To find the share of Al replaced by Sc that gives AlGaO3 (R-3) a mean nearest-neighbour distance of 1.943 Å (within 0.004 Å), we ran a series of PBEsol calculations in VASP. Only the settings 0, 25, 50, 75 and 100 % can be used here, so any value in between has to be judged from these runs.

Starting at 25 %, we obtain 1.903 Å.

The value is below the target. With only one point we cannot tell the direction, so we try 75 %, which gives 1.945 Å. That result is close enough to the target, and the search ends.